Biaxial strain in the (0001) plane as a control parameter for the volume per atom of La2Zn2CoNi7 (P-6m2)

Calculations with PBEsol in VASP 6.6.1 are used to locate the biaxial strain in the (0001) plane at which La2Zn2CoNi7 (P-6m2) has a volume per atom of 14.60 Å³, within 0.03 Å³. Calculations are available only at 0, +1, +2 and +3 %.

The initial run is made at 0 % and gives 14.25 Å³. So far the value is too low. It is known that stretching a crystal usually gives it more volume. The next run accordingly used +2 % and obtained 14.62 Å³. This result, 14.62 Å³ at +2 %, meets the target of 14.60 Å³, so the search ends after two runs. By interpolation between the runs, the setting for exactly 14.60 Å³ is about +1.89 %.